The question is which of 13 crystals that contain tin has a band gap of 0.65 eV, within 0.10 eV. The band gap is calculated with HSEsol in VASP, one candidate at a time. Atomic positions and cells were taken from a prior relaxation with PBEsol. The following table lists the candidates with the mean atomic mass of each, taken as known.

```
candidate      structure  mean atomic mass (u)
GeSnO2              P4mm                 55.83
Si2GeSnSe8            P2                 73.27
CdSnPb3S5           I4mm                101.30
Si3Sn               P3m1                 50.74
TiSn3S8             R-3m                 55.04
Ba3SnO             Pm-3m                109.34
SnO2            P4_2/nmc                 50.24
CdCu4HgSn2Te8       Amm2                114.09
BaSrCeSnO6          Pmmm                 57.98
CdSnTeSe            P3m1                109.42
Li4Cd2GeSnS8          Pm                 43.77
In2Cd3SnO8            Cm                 58.11
Mg2SiSnN4             Pc                 31.43
```

For crystals that contain tin, earlier calculations indicate that where the mean atomic mass is higher, the band gap is mostly smaller. This trend steers the search. Starting with Li4Cd2GeSnS8, the calculation gives 3.18 eV. As the result is too high, the search moves to a higher mean atomic mass and takes CdSnPb3S5 (101.30 u), which comes out at 0.49 eV. That is too low, so a crystal with a lower mean atomic mass is chosen next: Si2GeSnSe8, whose mean atomic mass is 73.27 u. It gives 2.13 eV. The search ends here without a match. Taken together, the results so far and the rule that guided the search place the mean atomic mass of the wanted crystal between 73.27 u and 101.30 u, yet none of the untried candidates falls in that range. The closest value found was that of CdSnPb3S5, at 0.49 eV.